# A target minimum optical phonon frequency among crystals of space group R3m

PBEsol calculations in Quantum ESPRESSO 7.5 are run on 12 crystals of space group R3m, one at a time, until one shows a minimum optical phonon frequency of 151.3 cm⁻¹ within 3.0 cm⁻¹. The volume per atom of every candidate is known from earlier calculations and listed below.

| candidate | volume per atom (Å³) |
|---|---|
| LiAlS2 | 19.456 |
| AlTlSeS | 21.753 |
| ZnCdO2 | 13.849 |
| CdHgSeS | 26.811 |
| Zn2SeS | 20.692 |
| ScInO3 | 12.698 |
| AlBAsN | 12.398 |
| NbAu3Te3Se | 29.113 |
| LiAlSe2 | 22.741 |
| YGaN2 | 14.608 |
| LiAlTe2 | 29.057 |
| CdHgTeS | 29.702 |

The choice follows a trend from earlier results for crystals of space group R3m: where the volume per atom is larger, the minimum optical phonon frequency is mostly lower. The first candidate is NbAu3Te3Se, with a minimum optical phonon frequency of 36.1 cm⁻¹. The result lies below the target. A crystal with a smaller volume per atom comes next, AlBAsN (12.398 Å³), and gives 151.8 cm⁻¹. That matches the target of 151.3 cm⁻¹, and the search among the crystals stops here.